Which of 9 crystals that contain lanthanum has a formation energy of -0.961 eV/atom, within 0.100 eV/atom? We calculate the formation energy one candidate at a time with LDA in Quantum ESPRESSO. Earlier calculations give the volume per atom of each candidate, listed below.

| candidate | structure | volume per atom (Å³) |
|---|---|---|
| La2ScTa | Pmm2 | 24.5 |
| La2HfFeS6 | Fm-3m | 19.2 |
| La2MgHfO6 | R-3 | 12.5 |
| LiLaSb2O7 | I-4m2 | 13.2 |
| La2ScHf | Pmm2 | 26.3 |
| La4Te3S | Pm-3m | 30.2 |
| KLaSn2O6 | P4/mmm | 13.0 |
| SrLaCu4Si4 | Cmmm | 16.2 |
| LaSc3B | Pm-3m | 21.3 |

Earlier results for crystals that contain lanthanum show that those with a larger volume per atom mostly have a higher formation energy, which helps choose where to look next.

We start with La2ScHf, which gives a formation energy of 0.218 eV/atom. Being too high, this points towards a smaller volume per atom. The candidate LaSc3B, with a volume per atom of 21.3 Å³, gives -0.013 eV/atom. The result is too high, so the next volume per atom should be smaller. SrLaCu4Si4 has 16.2 Å³. It gives -0.526 eV/atom. The value lies above the target, and LiLaSb2O7, whose volume per atom of 13.2 Å³ is smaller, is tried next. The result is -2.185 eV/atom. No candidate left to try has a volume per atom between 13.2 Å³ and 16.2 Å³, which is where the results so far and the search rule place the wanted crystal. The search therefore ends without finding it. For reference, the closest value was -0.526 eV/atom, for SrLaCu4Si4.